**Finding a target maximum zone-centre phonon frequency without LO shift among crystals that contain lead**

We are looking among 12 crystals that contain lead for one with a maximum zone-centre phonon frequency without LO shift of 726.50 cm⁻¹, give or take 30.00 cm⁻¹. Candidates are calculated one by one with MACE-MPA-0 in MACE. We already have the bulk modulus of every candidate from earlier calculations. The table sums it up.

```
candidate,structure,bulk modulus (GPa)
Si3PbC4,P3m1,186
Si6SnPb,P-42m,65
Nb3SnPb2O9,P4/mmm,185
HfTiPb2O6,Fm-3m,173
Al2Ni7Pb2,P-6m2,126
InAu2Sn2Pb,R3m,56
Ce2CdPt2Pb,Cm,64
Si4GePbN8,Pm,141
Ge3Sn4Pb3,Imm2,33
La2SnPbO6,R-3,84
GePb4C3,Amm2,67
CrPbO4,Cmmm,145
```

Earlier work on crystals that contain lead gives a useful rule of thumb: higher bulk modulus, mostly higher maximum zone-centre phonon frequency without LO shift. That is what steers the next pick. First up is Ce2CdPt2Pb, with a maximum zone-centre phonon frequency without LO shift of 128.03 cm⁻¹. Since the value is too low, we try Nb3SnPb2O9, which has a higher bulk modulus of 185 GPa. Result: 468.05 cm⁻¹. We fell short, so the next pick has a higher bulk modulus. That is Si3PbC4, with 186 GPa, giving 783.98 cm⁻¹. Closing note on this search. The results so far, read together with the guiding rule, put the bulk modulus of the wanted crystal between 185 GPa and 186 GPa. Among the candidates not yet tried, none has a bulk modulus in that range. Nearest so far: 783.98 cm⁻¹, for Si3PbC4.